Among 12 crystals that contain phosphorus, we seek one with a shear modulus of 44.64 GPa within 3.00 GPa. The shear modulus is calculated for one candidate at a time with PBEsol in the unnamed code. Earlier calculations provide the formation energy for every candidate, as summarised in the following table.

| candidate | structure | formation energy (eV/atom) |
|---|---|---|
| Zn2GaPN4 | I-4 | -0.54 |
| GaRh5P | P4/mmm | -0.43 |
| AlIn5As2P4 | P3m1 | -0.09 |
| Mn2P | I4/mcm | -0.42 |
| AlGa2In3P6 | P3m1 | -0.30 |
| SrVP2 | I4/mmm | -0.80 |
| Zn3SiGe2P6 | C2 | -0.22 |
| Al2Ga4As3P3 | Pm | -0.40 |
| In2AsP | I-42d | -0.20 |
| Nb2AsP | Imm2 | -0.93 |
| Ga3CuP2Se2 | P-4m2 | -0.42 |
| Al2Ga4As3P3 | P1 | -0.40 |

For crystals that contain phosphorus, prior data suggest that the formation energy and the shear modulus move in opposite directions: a higher formation energy mostly coincides with a lower shear modulus. This relation is used to guide the search.

Calculation of the shear modulus of GaRh5P, the first candidate, gives 92.61 GPa. The value lies above the target. The next candidate, In2AsP, has a higher formation energy of -0.20 eV/atom and gives 29.28 GPa. Drawing a straight line through the last two points, the target corresponds to a formation energy near -0.26 eV/atom. Of those left, AlGa2In3P6 is closest at -0.30 eV/atom, and its result is 38.13 GPa. With the result too low, Al2Ga4As3P3 (Pm) is selected for its lower formation energy (-0.40 eV/atom). Its calculated value is 45.90 GPa. This crystal is therefore the one sought, and the search ends after four runs.